For AlFe3 (Fm-3m), I need the biaxial strain in the (111) plane that brings the maximum atomic orbital moment to 0.057 μB, within 0.001 μB. The runs use PBEsol+SOC in VASP 6.6.1. I relaxed all crystal structures with PBEsol before these calculations. Only -2, -1, 0, +1 and +2 % can be computed, so I stay with those.

First run, at 0 %: 0.060 μB. Above the target. To find the direction, I add a run at -1 %. It gives 0.057 μB. That is within the tolerance, so I stop here.